## Matching a target band gap within crystals that contain magnesium

This report follows a search among 12 crystals that contain magnesium. The target is a band gap of 1.83 eV within 0.10 eV, and we calculate each candidate with r2SCAN+D4 in the unnamed plane-wave code.

Earlier calculations provide the mean nearest-neighbour distance of each candidate, listed below.

```json
[
  {"candidate": "Mg2Cd3S5 (I-4m2)", "mean nearest-neighbour distance (Å)": 2.48},
  {"candidate": "Mg2SeS (I-42d)", "mean nearest-neighbour distance (Å)": 2.48},
  {"candidate": "CaMgO4 (P2_1/c)", "mean nearest-neighbour distance (Å)": 1.72},
  {"candidate": "Mg5SeS4 (R3m)", "mean nearest-neighbour distance (Å)": 2.45},
  {"candidate": "Mg2Cd3Se5 (I-4m2)", "mean nearest-neighbour distance (Å)": 2.60},
  {"candidate": "Mg2Cd3Te5 (I-4m2)", "mean nearest-neighbour distance (Å)": 2.80},
  {"candidate": "MgTe (R3m)", "mean nearest-neighbour distance (Å)": 2.79},
  {"candidate": "MgSe (P6_3mc)", "mean nearest-neighbour distance (Å)": 2.57},
  {"candidate": "CaMg2Bi2 (P-3m1)", "mean nearest-neighbour distance (Å)": 2.99},
  {"candidate": "CaMg2Sb2 (P-3m1)", "mean nearest-neighbour distance (Å)": 2.92},
  {"candidate": "Mg2GaIn3O8 (R-3m)", "mean nearest-neighbour distance (Å)": 2.04},
  {"candidate": "Ca2MgO3 (P-3m1)", "mean nearest-neighbour distance (Å)": 2.28}
]
```

Among crystals that contain magnesium, a larger mean nearest-neighbour distance mostly goes with a smaller band gap, according to earlier results. The search uses this to pick candidates. First we calculate Mg5SeS4 and obtain 3.46 eV. The result is too high, so we move to a crystal with a larger mean nearest-neighbour distance: CaMg2Bi2, with 2.99 Å. It gives 1.10 eV. A linear estimate from the last two results suggests a mean nearest-neighbour distance of roughly 2.82 Å. The closest remaining candidate is Mg2Cd3Te5, with 2.80 Å, whose calculation yielded 1.86 eV. This crystal is the one the search looks for, so it ends here.